**Finding the pressure that gives AlRuSb2O6 (C2/m) a target mean nearest-neighbour distance**

The question is which pressure gives AlRuSb2O6 (C2/m) a mean nearest-neighbour distance of 1.9101 Å, within 0.0010 Å. Runs at several settings with PBEsol in VASP answer it. For reference, the available settings are 0, 3, 6 and 12 GPa, and no others.

Starting at 0 GPa, the calculation gives 1.9392 Å. A value that is too high calls for a change of setting, and pressure usually brings the atoms closer together. The next choice is 6 GPa, with a result of 1.9236 Å.

A linear estimate based on the two most recent runs points to about 11.2 GPa. Running at the nearest setting, 12 GPa, gives 1.9106 Å. The result meets the target within the tolerance, which ends the search after three runs.

For reference, the runs above are collected below in the order they were made.

| pressure (GPa) | mean nearest-neighbour distance (Å) |
|---|---|
| 0 | 1.9392 |
| 6 | 1.9236 |
| 12 | 1.9106 |